**Which pressure gives the wanted mean nearest-neighbour distance for CoSi2 (fluorite)**

At which pressure does the mean nearest-neighbour distance of CoSi2 (fluorite) equal 2.296 Å, within 0.001 Å? Calculations with AM05 in VASP 6.6.1 settle it. Settings are fixed in advance. They are 0, 2, 4 and 8 GPa, and runs are possible at these only.

A first calculation at 4 GPa gives 2.282 Å. The value so far is too low. It is known that pressure usually brings the atoms closer together. The next setting is therefore 2 GPa. It gives 2.289 Å.

A linear estimate from the last two runs points to about 0.0 GPa. The closest setting that can be used is 0 GPa. The result there is 2.296 Å. The result meets the target of 2.296 Å within the tolerance. The search stops after three runs.